Finding the thickness of a film with (010) faces that gives ZnCdSe2 (Cm) a chosen band gap

Which thickness of a film with (010) faces gives ZnCdSe2 (Cm) a band gap of 1.90 eV? A deviation of up to 0.04 eV is accepted. The band gap is calculated with PBEsol in GPAW. Runs are possible only at 4.1, 6.2, 8.3 and 10.3 Å.

A first calculation at 8.3 Å gives 1.74 eV. The value is too low, and one point gives no direction. A second run at 4.1 Å gives 2.39 eV. The runs at 4.1 Å and 8.3 Å lie on either side of the target. A run at 6.2 Å, between them, gives 1.92 eV. This is within the tolerance. The search ends.